Crystals of three elements: locating a crystal with a prescribed elastic constant C13

To identify a crystal with an elastic constant C13 of 116.2 GPa (tolerance 6.0 GPa) among 16 crystals of three elements, PET-OMAD-S calculations were run in UPET for one candidate at a time. Earlier calculations had given the volume per atom of every candidate. These values are collected in the following table.

\begin{tabular}{lrr}
\hline
candidate & structure & volume per atom (Å³) \\
\hline
CdHg4S5 & R3m & 25.20 \\
HgAs2O6 & P-31m & 11.70 \\
MgHfAs2 & R-3m & 20.12 \\
TlCu2S2 & I4/mmm & 18.29 \\
HfCo2Si2 & I4/mmm & 12.98 \\
WSiC2 & P3m1 & 11.52 \\
CaAl2Te4 & P-42m & 35.72 \\
WMo2C3 & P-6m2 & 10.22 \\
Rb2PdC2 & P-3m1 & 25.77 \\
Mg2HgO3 & I4/mmm & 11.44 \\
TiAlW2 & P4/mmm & 15.39 \\
YB2C2 & P4/mbm & 9.96 \\
HfTi2N3 & I4/mmm & 10.11 \\
MgCdSe2 & R3m & 27.16 \\
BaLiSb & P6\_3/mmc & 30.75 \\
NbV5C3 & P31m & 11.13 \\
\hline
\end{tabular}

Candidates were selected using the trend found earlier for crystals of three elements: a larger volume per atom mostly came with a lower elastic constant C13.

The first candidate was WMo2C3, for which the elastic constant C13 came out as 188.2 GPa. The result was too high, so a crystal with a larger volume per atom was chosen next: MgHfAs2, with a volume per atom of 20.12 Å³. It gave 55.4 GPa. From the last two results, a straight line indicated a volume per atom of about 15.59 Å³. Of the crystals not yet calculated, TiAlW2 (15.39 Å³) was closest and gave 120.3 GPa. This crystal met the requirement, and the search ended after three runs.